The aim was to find the biaxial strain in the (001) plane at which the effective electron mass of ZrHfO4 (Pmmn) reached 0.924 mₑ within 0.004 mₑ. This was determined from PBE calculations in VASP 6.6.1. The grid of settings comprised 0, +0.8, +1.6 and +2.4 % only.

A first calculation was made at 0 % and gave 0.985 mₑ.

A value that was too high came from the first run, which used an extreme setting. The remaining settings all lay on one side, so +0.8 % was taken next, with a result of 0.943 mₑ.

Proceeding further in the same direction, to +2.4 %, gave 0.901 mₑ.

From the last two points, a linear estimate put the target at roughly +1.52 %. The closest setting, +1.6 %, was used next and gave 0.922 mₑ.

With this result inside the tolerance, the search ended.